# Finding the pressure at which ScCu2 (I4/mmm) reaches a chosen minimum optical phonon frequency

Suppose we need ScCu2 (I4/mmm) with a minimum optical phonon frequency of 164 cm⁻¹, within 2 cm⁻¹. Which pressure achieves this? Calculations with PET-OMAD-S in UPET will tell. Calculations are available only at the following settings: 0, 5, 10 and 15 GPa.

To start, we try 5 GPa, which gives 178 cm⁻¹. This is too high. With one point we cannot tell which way to go, so a second run is made at 0 GPa. It gives 163 cm⁻¹. That value lies close enough to the target of 164 cm⁻¹, and the search stops after two runs.